At which share of In replaced by Ga does the lattice parameter c of AlIn4As5 (Cm) reach 17.76 Å, within 0.05 Å? Calculations with PBE in VASP answer this. The choice is limited to 0, 37.5, 62.5, 87.5 and 100 %, since runs are possible only there.

The first run, at 100 %, gives 16.71 Å. Too low at the end of the range: the first run leaves only one side to search. Running 87.5 % next gives 16.85 Å.

By a straight line through the last two points the target lies at about 6 %. The run at 0 %, nearest to it, gives 17.79 Å. That is close enough to 17.76 Å. The search needed three runs in all.